### Searching crystals of two elements for a target minimum direct gap

I looked for a crystal among 11 crystals of two elements with a minimum direct gap of 1.39 eV, give or take 0.20 eV. Each candidate was calculated in turn with PBE+D3(BJ) in the unnamed code.

For each candidate, the formation energy from earlier calculations is as follows.

| candidate | formation energy (eV/atom) |
|---|---|
| TiO2 (fluorite) | -2.8128 |
| WSe3 (P4/ncc) | -0.0225 |
| HfSe2 (P2_1/c) | -1.2193 |
| IrBr3 (C2/m) | -0.4811 |
| HfO2 (Pca2_1) | -3.5093 |
| WS2 (R3m) | -0.9603 |
| PbO (Pbcm) | -1.1163 |
| ZrO2 (CdI2 type) | -3.2083 |
| MoSe2 (P6_3/mmc) | -0.6799 |
| V2O5 (Pmmn) | -2.2464 |
| InTe (R3m) | -0.2709 |

In earlier results for crystals of two elements, the minimum direct gap is mostly smaller when the formation energy is higher. This trend guides the choice.

First candidate: V2O5, with 2.12 eV. Above the target, so I went to a higher formation energy. PbO (-1.1163 eV/atom) gives 2.19 eV. PbO did not follow the rule of thumb and moved away from the target, so formation energy alone does not decide it. The search goes on. To bring the value down I chose IrBr3, with a higher formation energy (-0.4811 eV/atom). It gives 1.50 eV. This crystal fits the target within the tolerance, and I stopped the search after three runs.